The task is to pick out, from 11 crystals that contain gallium, one that has a minimum direct gap of 1.075 eV within 0.100 eV. We calculate the minimum direct gap for a single candidate at a time with PBEsol, run in FLEUR. The geometry of each crystal was taken from a previous relaxation, which used r2SCAN as its method. For each candidate the mean atomic mass is known in advance, as the following table shows.

```
candidate          mean atomic mass (u)
GaAg2BiO4 (P-3m1)                 69.80
AlGa5As6 (P3m1)                   68.76
Ga2Te5 (I4/m)                    111.06
Sc3GaN4 (C2/m)                    32.58
ScGaO3 (R3m)                      32.54
GaP (R-3m)                        50.35
GaBN2 (P-4m2)                     27.14
AlGa2AsP2 (I-4m2)                 50.55
YGaIn4N6 (Cm)                     58.50
GaAl3N4 (Cm)                      25.84
GaInP2 (P-4m2)                    61.62
```

For crystals that contain gallium, earlier results suggest that a higher mean atomic mass usually goes together with a smaller minimum direct gap. This gives us a useful hint about which candidate to try next.

For Sc3GaN4, the first candidate, the result is 1.232 eV. To bring the value down toward the target, we pick a crystal with a higher mean atomic mass, namely GaP with 50.35 u. It yields 1.109 eV. With this result we have found the crystal we were after, and no further calculations are needed. In total, the search for 1.075 eV took two runs.